Runs with PBE+D3(BJ) in VASP 6.6.1 are used to find the biaxial strain in the (001) plane at which LaYTe6 (Amm2) reaches a mean nearest-neighbour distance of 3.1464 Å. A deviation of up to 0.0020 Å is accepted. The runs are limited to -1, -0.5, 0, +0.5 and +1 %.

At −1 %, the first run yields 3.1056 Å. The value so far is too low. We know that stretching a crystal usually moves its atoms apart. This points to 0 % as the next setting. It gives 3.1282 Å. A straight line through the two latest points suggests +0.81 %. Running at +1 %, as close as the settings allow, gives 3.1473 Å. The result lies within the tolerance. No further runs are needed.